For GeSnO4 (I4_1md), we search for the share of Ge replaced by Si that gives a lattice parameter a of 6.575 Å within 0.008 Å. The calculations use PBE in VASP. Calculations are possible at 0, 25, 50, 75 and 100 % and at no intermediate or further settings.

At 100 %, the first run yields 6.464 Å. A first result below the target at the outermost setting leaves only one direction open. The search therefore turns to 75 % and finds 6.504 Å. From a linear estimate through the last two runs, the target lies at about 31 %. The closest setting we can use is 25 %, which gives 6.579 Å. This is close enough to the target of 6.575 Å, which ends the search after three runs.